## Finding the share of Zr replaced by Na that gives Zr2InCo2 (P4/mbm) the wanted lattice parameter a

At which share of Zr replaced by Na does the lattice parameter a of Zr2InCo2 (P4/mbm) reach 7.1908 Å, within 0.0040 Å? I answer this question with PBE calculations in VASP. I can only run the calculation at the following settings: 0, 8.33, 12.5 and 25 %.

The first run, at 25 %, gives 7.1265 Å.
The first run sat at one end of the available settings and fell short. That leaves me settings on one side only. The next is 8.33 %, and it gives 7.1895 Å.
This is within the tolerance, so the search ends here.